Finding the strain along [001] under uniaxial stress that gives Al3Ga2InP6 (Cm) the wanted volume per atom

Here we search for the strain along [001] under uniaxial stress that gives Al3Ga2InP6 (Cm) a volume per atom of 21.60 Å³, within 0.01 Å³. Each run is a calculation with SevenNet-l3i5 in SevenNet. One practical point before we go on: calculations can be done only at -1.6, -0.8, 0, +0.8 and +1.6 %.

We start at +1.6 % and get 21.75 Å³.

Our result is too high, so we need to move the setting. We know that stretching a crystal usually gives it more volume. That points us to +0.8 %, which gives 21.70 Å³.

If we draw a straight line through the last two results, it hits the target at about -0.80 %. We run the nearest available setting, -0.8 %, and get 21.60 Å³.

This result is within the tolerance, and we are done after three runs.